Setting the band gap of GaAs (wurtzite) by adjusting the thickness of a film with (10-10) faces

We want the thickness of a film with (10-10) faces at which GaAs (wurtzite) has a band gap of 1.521 eV, give or take 0.050 eV, and find it with HSE06@PBE in GPAW. Before these calculations, all structures had been relaxed using PBEsol. The set of possible runs is fixed: 3.5, 6.9, 10.4 and 13.8 Å.

The search begins with a run at 3.5 Å, giving 2.467 eV. With the first run at the end of the available range and its result too high, the search can only move one way. Next is 6.9 Å, which gives 1.753 eV. Since the last step fell short of the target while moving the right way, we continue to 13.8 Å. The result is 1.512 eV. That is within the tolerance, and the search is complete.